Biaxial strain in the (110) plane as a control parameter for the band gap of Ce2SiSnO8 (I-4m2)

For Ce2SiSnO8 (I-4m2), the biaxial strain in the (110) plane is sought at which the band gap comes to 1.339 eV, with a tolerance of 0.005 eV. The runs are PBE calculations performed in the unnamed code. Only the settings -2, -1, 0, +1 and +2 % are accessible to the calculations.

The first run, at 0 %, gives 1.365 eV. The first result lies above the target, but the direction in which to proceed cannot be inferred from one run. At -2 %, the value is 1.411 eV. From a linear estimate based on the last two runs, the target lies at about +1.1 %. The next run is therefore made at +1 %, the nearest available setting, and gives 1.336 eV. This value meets the target of 1.339 eV within the tolerance, and no further run is needed.